The exercise asked which of 15 films with (010) faces that contain oxygen had an electron affinity of 2.2 eV, within 0.1 eV. The electron affinity was calculated with PBE in Quantum ESPRESSO 7.5, one candidate at a time. Before these calculations, the crystal structures had been relaxed with PBEsol.

Each candidate's band gap had been calculated earlier. The values were as follows.

| candidate | crystal structure | film | band gap (eV) |
|---|---|---|---|
| MgCd3O4(010) | Amm2 | 13.0 Å | 0.557 |
| Ta2O5(010) | Cmmm | 19.5 Å | 1.002 |
| SiGeO4(010) | Cmmm | 12.3 Å | 2.260 |
| GeSnO4(010) | Cmmm | 9.8 Å | 0.973 |
| ZrHfO4(010) | P2_1/m | 7.1 Å | 3.579 |
| BaSeO3(010) | P2_1/m | 8.5 Å | 3.607 |
| Y2Si2O7(010) | P2_1/c | 16.2 Å | 4.320 |
| TiO2(010) | Pbcn | 11.0 Å | 2.711 |
| PbCO3(010) | Pnma | 10.3 Å | 3.496 |
| HfTiO4(010) | P2_1/m | 7.7 Å | 3.909 |
| Mg2SnO4(010) | Pbam | 14.7 Å | 3.077 |
| NbAlO4(010) | Pnc2 | 11.5 Å | 3.023 |
| HfSiO4(010) | Cmmm | 16.3 Å | 1.542 |
| Nb2O5(010) | Pmmn | 12.9 Å | 1.235 |
| ZrO2(010) | P2_1/c | 7.8 Å | 1.998 |

Among films with (010) faces that contain oxygen, earlier results showed that the electron affinity was mostly smaller where the band gap was larger. The search followed this trend.

1. The first candidate was Mg2SnO4(010), whose electron affinity came out as 3.6 eV.
2. Since the last result was too high, a candidate with a larger band gap was taken. For HfTiO4(010) (3.909 eV), 3.5 eV was obtained.
3. The last value exceeded the target, so Y2Si2O7(010), with its larger band gap of 4.320 eV, was calculated next, giving 2.2 eV.

This crystal met the target within the tolerance, and the search ended after three runs.